The task is to find the strain along [001] under uniaxial stress that gives CuPt3 (Pmmm) a density of 18.782 g/cm³, to within 0.008 g/cm³. The density is calculated with MEAM in LAMMPS. The settings open to calculation are -2.4, -1.2, 0, +1.2 and +2.4 %.

At -1.2 %, the calculation yields 18.734 g/cm³. The current value is too low. Since stretching a crystal usually lowers its density, the setting should move accordingly. The next run uses -2.4 %. Its value is 18.778 g/cm³. The result falls within the tolerance around the target. The search is complete after two runs.